The aim is to find, among 11 crystals of space group C2, a crystal with a band gap of 1.88 eV within 0.10 eV. Candidates are calculated one after another with LDA in GPAW. These calculations start from structures that had already been relaxed with PBEsol.

Already available for all candidates is the mean atomic mass, shown in the table.

```
candidate  mean atomic mass (u)
Si3GeO8                      24
Si3SnO8                      28
Nb2ZnCdS7                    53
ZrTiO4                       34
B3BiO6                       34
Si3PbO8                      35
Si2GeSnO8                    31
Ti2GeO6                      29
AuSbP2O7                     45
SiSnSe2S2                    61
TiGeO4                       31
```

The choice here is guided by earlier results for crystals of space group C2: a higher mean atomic mass mostly comes with a smaller band gap.

For Si2GeSnO8, the first candidate, the calculated band gap is 3.28 eV. Since the value is too high, we turn to AuSbP2O7, with a higher mean atomic mass of 45 u. The result is 1.87 eV. This crystal meets the target within the tolerance, which ends the search after two runs.